## Biaxial strain in the (001) plane as a control on the in-plane stress of Cu2HgGeS4 (I-42m)

This search targets an in-plane stress of −0.7 GPa, within 0.1 GPa, for Cu2HgGeS4 (I-42m). The variable is the biaxial strain in the (001) plane, and SevenNet-0 calculations in SevenNet 0.13.0 supply each value. Only the settings -2, -1, +1 and +2 % enter the calculations, so the answer must come from among them.

We begin at +2 % and obtain 1.3 GPa. The search now has a value that is too high. Because more stretching needs more tensile stress, it turns to +1 %, and this run produces 0.7 GPa.

A straight line through the last two runs reaches the target at about −1.3 %. The nearest available setting is −1 %, and it gives −0.7 GPa. With this result inside the tolerance, the search concludes.

All of these runs appear in the following table, in the order in which they were carried out.

| strain (%) | in-plane stress (GPa) |
|---|---|
| 2 | 1.3 |
| 1 | 0.7 |
| −1 | −0.7 |